To find which of 12 crystals of space group P-3 reaches a band gap of 3.567 eV within 0.200 eV, the candidates are calculated one after another with VASP 6.6.1 at the r2SCAN level. Each candidate's mean atomic mass, known from the outset, is collected in the table that follows.

| candidate | mean atomic mass (u) |
|---|---|
| Ba3Si6N2O12 | 35 |
| CaMg4PbS6O24 | 26 |
| Li14P2N6O3 | 12 |
| CsW3Cl9 | 77 |
| Cs3BiAs2F18 | 46 |
| K2TeO3 | 42 |
| KNa3Te2O6 | 38 |
| La2Br3Cl3 | 78 |
| K3NaW2O6 | 50 |
| Sr3Si6N2O12 | 28 |
| K3NaTe2O6 | 41 |
| Tl2SnAs2S6 | 79 |

The choice of candidates was guided by earlier results for crystals of space group P-3, in which a higher mean atomic mass is mostly accompanied by a smaller band gap. The first calculation, for Cs3BiAs2F18, returns 3.832 eV. Because the last value is too high, CsW3Cl9 is chosen next for its higher mean atomic mass of 77 u, yielding 0.000 eV. Drawing a straight line through the two most recent results places the target at a mean atomic mass of roughly 48 u, which leads to K3NaW2O6 (50 u) and a result of 2.519 eV. Taken together, the results obtained so far and the rule that guided the search place the desired crystal at a mean atomic mass between 46 u and 50 u, yet none of the untried candidates falls within that window. The closest value came from Cs3BiAs2F18, at 3.832 eV.